We want to find the strain along [001] under uniaxial stress at which the volume per atom of BN (zinc blende) reaches 5.947 Å³, within 0.007 Å³. We answer this with calculations using r2SCAN in VASP. Only the following settings are possible for the runs: 0, +1.2, +2.4 and +3.6 %.

The first run is at 0 %. It gives 5.897 Å³. It is known that stretching a crystal usually gives it more volume. The current value is too low, so the next setting was +1.2 %. This run gave 5.943 Å³. This is within the tolerance, and the search is finished.